Here is the question. At which shear strain between [001] and [100] does the mean nearest-neighbour distance of In4SbP2N (P-4m2) reach 2.4681 Å, within 0.0005 Å? We answer it with r2SCAN calculations in VASP 6.6.1. The catch is that runs exist for 0, +2.25, +4.5 and +6.75 % and for nothing in between.

At 0 %, the first run gives 2.4781 Å. With the extreme setting yielding an excessive value in the first run, the remaining candidates all lie on a single side. The subsequent calculation at +4.5 % returns 2.4712 Å. The last two runs define a straight line. That line reaches the target around +6.5 %. So we go to +6.75 %, which gives 2.4684 Å. This is close enough to 2.4681 Å. We are done, after three runs.